## Finding the pressure that gives CoSe (NiAs type) the wanted density of states near the Fermi level

We look for the pressure that gives CoSe (NiAs type) a density of states near the Fermi level of 0.878 states/eV per atom, within 0.004 states/eV per atom. Each run is a PBEsol calculation in VASP 6.6.1. Pick the setting from this list: 0, 2, 4 and 8 GPa. Other values cannot be run.

The first run is at 0 GPa. It gives 0.921 states/eV per atom. The first run used the setting at one end of the range, and its value is too high. Only settings on one side are left. The next run uses 2 GPa. It gives 0.898 states/eV per atom. From the last two runs, a straight line points to about 3.7 GPa. We use 4 GPa, the nearest available setting. The result is 0.876 states/eV per atom. That meets the target of 0.878 states/eV per atom. No more runs are needed.